We seek the biaxial strain in the (100) plane at which Na3BN2 (P2_1/c) has a minimum direct gap of 1.826 eV (tolerance 0.006 eV). The minimum direct gap is calculated with rev-vdW-DF2, using CP2K. The geometries used here come from relaxations with r2SCAN. The available settings are -1.6, -0.8, 0, +0.8 and +1.6 %. Runs cannot be performed anywhere else.

The first run, at -0.8 %, gives 1.868 eV. The value is above the target. With a single run the direction is unknown, so we try 0 %, which gives 1.843 eV.

A linear estimate from the last two runs puts the target near +0.54 %. We take the closest setting, +0.8 %, and obtain 1.811 eV. The search ends without a match. Settings 0 % and +0.8 % sit next to each other and bracket 1.826 eV, but both miss the tolerance. Of the two, +0.8 % comes closest with 1.811 eV. Interpolating linearly gives an estimate of about +0.42 % for the target.